Thickness of a film with (100) faces required for a chosen mean nearest-neighbour distance in Al4GaAs5 (I-4)

Using GPAW at the PBEsol level, we searched for the thickness of a film with (100) faces giving Al4GaAs5 (I-4) a mean nearest-neighbour distance of 2.584 Å, within 0.006 Å. Only 4.5, 9, 13.5 and 18 Å can be used as settings for the runs.

At 9 Å the result is 2.491 Å.

That is too low, and one run does not show which way to go, so we tried 18 Å next, which gives 2.472 Å.

This went in the wrong direction. Turning to the other side, the run at 4.5 Å gives 2.584 Å.

Close enough to 2.584 Å, so the search is complete.